**Finding the biaxial strain in the (001) plane that gives WMoS4 (Pm) a target minimum direct gap**

The target is a minimum direct gap of 1.69 eV for WMoS4 (Pm), within 0.01 eV. We calculate with GFN1-xTB in tblite to locate the biaxial strain in the (001) plane that gives it. Runs are available at -1, -0.5, 0, +0.5 and +1 % and at no other setting.

At -1 %, the first calculation yields 1.86 eV. The opening run at the edge of the range returns a value above the target. That leaves settings on one side only, and 0 % comes next, with a result of 1.76 eV. The linear estimate from the last two runs points to about +0.70 %, so we run at +0.5 %, the closest available setting. It yields 1.69 eV. This falls inside the tolerance, and no further run is needed.